We want the share of W replaced by Nb that brings the formation energy of W4TeSe4S3 (Cm) to -0.6394 eV/atom. A deviation of up to 0.0200 eV/atom is accepted. The runs use LDA, in SIESTA. Runs are only possible at 0, 25, 50, 75 and 100 %.

Run one, at 75 %, returns -0.9027 eV/atom.

The value is below the target. To find out which way to move, we add a run at 25 %. This gives -0.7328 eV/atom.

Closer, but not there yet. Going further, to 0 %, gives -0.6495 eV/atom.

This is within the tolerance, so the search ends.